### Adjusting the minimum direct gap of Ga3AlN4 (P3m1) by strain along [0001] under uniaxial stress

We want to find the strain along [0001] under uniaxial stress at which the minimum direct gap of Ga3AlN4 (P3m1) comes to 3.538 eV, to within 0.002 eV, and use HSE06@PBE calculations in GPAW for this purpose. These calculations start from structures relaxed with PBE, not with the method used for the properties themselves. The calculations can only be run at the following settings: -2.25, -1.5, -0.75 and 0 %.

Our first run is at 0 %. It gives 3.402 eV. Since the first run, made at the end of the range, gave a value that was too low, every setting that could raise it lies on the same side. We take -0.75 % next and find 3.478 eV.

From a straight line through the two latest points, the target should lie near -1.34 %. The closest setting available, -1.5 %, yields 3.534 eV. We continue in the same direction to -2.25 %, since the last step did not go far enough, and obtain 3.538 eV. Since this lies within the tolerance, no further runs are needed. In total the search took four runs.

The table below lists every run described above, in the order in which it was made.

| strain (%) | minimum direct gap (eV) |
|---|---|
| 0 | 3.402 |
| -0.75 | 3.478 |
| -1.5 | 3.534 |
| -2.25 | 3.538 |